This search aims to find which of 10 bismuth-doped crystals reaches a substitution energy of 1.28 eV, to within 0.30 eV. The calculations use MACE-MPA-0 in MACE, one crystal after another. For every candidate, the change in volume per atom is known from previous calculations, as the following table shows.

```
candidate    crystal structure                                                                defect  change in volume (%)
ZnAg2GeTe4                 I-4                                            Bi-doped, cell of 32 atoms                   0.2
Li2TiSiO5               P4/nmm                                            Bi-doped, cell of 36 atoms                   5.1
CaCu2O3                   Pmmn                                            Bi-doped, cell of 48 atoms                   0.7
ZrCo2Si2                I4/mmm                                            Bi-doped, cell of 25 atoms                   1.8
Lu2CdS4                 spinel                                            Bi-doped, cell of 28 atoms                   1.0
Sr2ZnN2                 I4/mmm                                            Bi-doped, cell of 25 atoms                  -0.6
Zr2SiGeO8                  I-4                                            Bi-doped, cell of 24 atoms                   3.2
Nb4Co4Sn3Pb              P-43m                                            Bi-doped, cell of 24 atoms                   0.5
Si2GeSn                  P-4m2  Bi-doped, +0.75% biaxial strain in the (001) plane, cell of 32 atoms                   0.3
NaSnP                   P6_3mc                                            Bi-doped, cell of 24 atoms                   1.3
```

Earlier results for bismuth-doped crystals offer a useful guide: among them, a larger change in volume per atom mostly goes with a higher substitution energy. That pattern shapes the choice of which candidate to try.

For Bi-doped CaCu2O3, the first crystal tried, the result is 4.00 eV. Being too high, the result points towards a smaller change in volume per atom, so Bi-doped ZnAg2GeTe4 is tried next. Its change in volume per atom is 0.2 %, and it yields 1.00 eV. The result sits close enough to the target to settle the matter, and the search ends with this crystal after two runs.